## Share of As replaced by Te as a route to a target maximum gap near the Fermi level in BAs (zinc blende)

Which share of As replaced by Te gives BAs (zinc blende) a maximum gap near the Fermi level of 1.37 eV, within 0.01 eV, is determined here by calculations with GFN1-xTB in tblite. Runs could be performed at 0, 3.7, 6.25 and 12.5 % and at no other settings.

At 12.5 %, the first run yields 1.50 eV. With the first run placed at the extreme end of the range and its result too high, the search could only move in one direction. 6.25 % was therefore tried next, giving 1.36 eV. Since this is within the tolerance of the target value, the search was complete after two runs. By interpolation, the value would be exactly 1.37 eV at about 6.70 %.